**A search of films that contain oxygen by ionisation energy**

There are 14 films that contain oxygen to choose from. The target is an ionisation energy of 5.80 eV, with a tolerance of 0.10 eV. The candidates are calculated one after another with r2SCAN+D3(BJ)-ATM in the unnamed code.

The next table shows one value per candidate. It is the mean nearest-neighbour distance, taken from earlier calculations.

| candidate | crystal structure | film | mean nearest-neighbour distance (Å) |
|---|---|---|---|
| SrHfO3(100) | Pnma | 5.8 Å | 2.074 |
| Cs2O(001) | Pnnm | 10.5 Å | 2.819 |
| Ga2O3(010) | Pbcn | 10.0 Å | 1.905 |
| Na2Nb2SeO5(10-11) | – | 9 Å, Se at the surface | 2.029 |
| LaScO3(001) | Pnma | 5.6 Å | 2.094 |
| BSbO4(110) | I4_1/amd | 4.4 Å | 1.599 |
| KSrCO3F(11-20) | P-6m2 | 7.8 Å | 1.821 |
| ZnAlNO(100) | Pca2_1 | 5.5 Å | 1.781 |
| TaAlO4(001) | C2/m | 18.4 Å | 1.859 |
| Na2Nb2SO5(10-11) | – | 9 Å, S at the surface | 2.013 |
| La2O3(0001) | P-3m1 | 6.2 Å | 2.423 |
| HfSiO4(010) | Cmmm | 13.0 Å | 1.837 |
| MgZnO2(11-20) | R-3m | 4.5 Å | 2.043 |
| ScHfTaO6(100) | P4_2nm | 9.6 Å | 1.951 |

Earlier results for films that contain oxygen show a trend. Those with a larger mean nearest-neighbour distance mostly have a lower ionisation energy. We use this to guide the choice.

The first candidate is Cs2O(001). Its ionisation energy comes out as 1.62 eV. This result is too low. So the next candidate should have a smaller mean nearest-neighbour distance. I chose LaScO3(001), with a mean nearest-neighbour distance of 2.094 Å. It gives 5.78 eV. This crystal meets the target. No further candidates need to be checked.